# Selection from crystals that contain selenium by effective hole mass

Which of 14 crystals that contain selenium has an effective hole mass of 0.634 mₑ, within 0.030 mₑ? The effective hole mass is calculated for one candidate at a time with LDA in CP2K. All calculations start from structures previously relaxed with PBE+D3(BJ).

The band gap of each candidate is known from previous calculations:

```
candidate      structure  band gap (eV)
MnBi2Te2Se2          R3m           0.45
Ga3In5Se6S2         P3m1           0.30
Mo2TeSe3            P3m1           0.33
In2SeS             P-3m1           0.31
Mo2SeS3             P2/m           0.64
Al3Ga5Se6S2         P3m1           0.81
In2SeS            P6_3mc           0.32
AlAsSe2S2            P-4           1.03
AlPSe2S2             P-4           1.45
Mo3Se2S4              Cm           0.69
Al2Ga9InSe3S9       P31m           1.14
Al8Se5S3            P3m1           1.15
Mo2SeS3             C2/m           0.66
GaInSeS              R3m           0.50
```

In earlier results for crystals that contain selenium, the effective hole mass is mostly larger when the band gap is larger. This is used to choose the next candidate. Starting with MnBi2Te2Se2 gives an effective hole mass of 0.118 mₑ. The value is below the target, so AlAsSe2S2 comes next. Its band gap, 1.03 eV, is larger, and its result is 0.625 mₑ. This is the crystal that was looked for, after two runs.